Searching among films with (010) faces for a given electron affinity

Using r2SCAN+D3(BJ) in the unnamed code, we calculate the electron affinity of 10 films with (010) faces one at a time until one reaches 4.42 eV, within 0.09 eV. The calculations use crystal structures that had already been relaxed with another method, PBEsol. From earlier calculations, the band gap of each candidate is already known, and the values are listed below.

```
candidate           crystal structure    film  band gap (eV)
Sc3AlN4(010)                     C2/m   7.7 Å           0.89
AlGaIn2As3P(010)                   Cm  10.3 Å           1.17
GaInN2(010)                        Cm   6.7 Å           1.19
MgZnCdO3(010)                      Cm  10.0 Å           1.70
AlGa2In3As3P3(010)                 Cm  18.3 Å           1.10
GeSn2N4(010)                   P2_1/m   8.3 Å           0.40
NbVO4(010)                     P2_1/c   4.7 Å           0.59
CaZrS3(010)                      Pnma   7.4 Å           1.65
RbTlTe(010)                      Pnma   5.1 Å           1.79
CdSbS2Br(010)                    C2/m   3.9 Å           2.86
```

Earlier results for films with (010) faces show that those with a larger band gap mostly have a smaller electron affinity, and we use this to guide the choice of the next candidate.

Beginning with MgZnCdO3(010), we find an electron affinity of 4.18 eV.

Since the result is below the target, we turn to a crystal with a smaller band gap, namely CaZrS3(010) (1.65 eV). It gives 4.01 eV.

The result for CaZrS3(010) does not follow the expected trend and lies further from the target. So the band gap is not all that counts, and the search goes on. Since the result is below the target, we turn to a crystal with a smaller band gap, namely GaInN2(010) (1.19 eV). It gives 4.48 eV.

The search is thus finished after three runs, since this crystal is the one we set out to find.